### Screening crystals that contain scandium for a chosen transverse speed of sound

There are 13 crystals that contain scandium to choose from. We want a transverse speed of sound of 5.33 km/s, with a tolerance of 0.10 km/s. UPET computes one candidate at a time with PET-OMAD-S.

The table below lists the known mean atomic mass of each candidate.

| candidate | structure | mean atomic mass (u) |
|---|---|---|
| Sc3GaN4 | I4/mmm | 32.6 |
| Sc4Cu2AsPSe4 | C222 | 60.7 |
| YSc3GaInN6 | Cm | 41.0 |
| Sc3Ag2Ir | P-3m1 | 90.5 |
| Sc4SbP3 | Pm-3m | 49.3 |
| Sc4Al3GaN8 | Pm | 27.7 |
| YSc3Pt4Sb4 | P-43m | 124.3 |
| ScRu | CsCl type | 73.0 |
| ScGaInN3 | P-3m1 | 45.3 |
| Sc2GaInN4 | R-3m | 41.3 |
| YScSb2 | P4/mmm | 94.3 |
| RbScSe2 | R-3m | 72.1 |
| Sc4Te3Se3 | C2 | 80.0 |

We limit the rule to crystals that contain scandium. For these, earlier results show that a higher mean atomic mass mostly means a lower transverse speed of sound. The next candidate is chosen accordingly. The search begins with RbScSe2. It gives 2.36 km/s. This is too low. So a crystal with a lower mean atomic mass comes next. That is Sc4Al3GaN8, with a mean atomic mass of 27.7 u. It gives 5.72 km/s. A straight line through the last two results puts the target at a mean atomic mass of about 32.9 u. Among those left, Sc3GaN4 comes nearest, at 32.6 u. It gives 5.40 km/s. That is the crystal we wanted. The search took three runs.